For SnPb3Se4 (Pm-3m), we search for the share of Se replaced by Cl that yields a lattice parameter a of 6.0640 Å, allowing a deviation of 0.0007 Å. Each trial is a calculation with LDA in SIESTA. A run is possible at each of 0, 6.25, 12.5 and 25 %, and these are the only settings we can use.

The first run, at 25 %, gives 6.0696 Å. With the first setting at the end of the range giving a value that is too high, there is only one direction left in which to look. The search therefore continues with 12.5 %, which yields 6.0637 Å. This lies within the tolerance of the target, so the search ends here. If we interpolate between the calculated points, the value of exactly 6.0640 Å corresponds to roughly 13.14 %.